Which of the 11 crystals that contain zinc has a mean nearest-neighbour distance within 0.0300 Å of 1.9612 Å? I calculated the candidates in turn with r2SCAN, using VASP 6.6.1. Each candidate's mean atomic mass, which was available beforehand, is given below.

| candidate | mean atomic mass (u) |
|---|---|
| Zn2Cd3Se2S3 (Cm) | 72.21 |
| MgZnSe2 (R-3m) | 61.91 |
| CdZnS2 (Pmmm) | 60.48 |
| CsZn4As3 (P4/mmm) | 77.40 |
| Mg6ZnO7 (I4/mmm) | 23.09 |
| MgZn2CdSi2O8 (C2/m) | 32.26 |
| Ta2Zn4O9 (P-3c1) | 51.16 |
| ZnAl4Ni (I422) | 38.67 |
| ZnHgSe2 (Cm) | 105.98 |
| ZnGeB4 (Pmmm) | 30.21 |
| MgZn3O4 (P3m1) | 35.56 |

For crystals that contain zinc, previous results indicate that the mean atomic mass and the mean nearest-neighbour distance tend to rise together: where the mean atomic mass is higher, the mean nearest-neighbour distance is mostly larger as well. This informs the order of candidates.

1. Starting with Zn2Cd3Se2S3, the result is 2.4443 Å.
2. That is too high, so the next candidate should have a lower mean atomic mass: MgZn3O4, at 35.56 u. It gave 1.9726 Å.

This crystal is accordingly the one that was being looked for, and no further candidates need to be examined.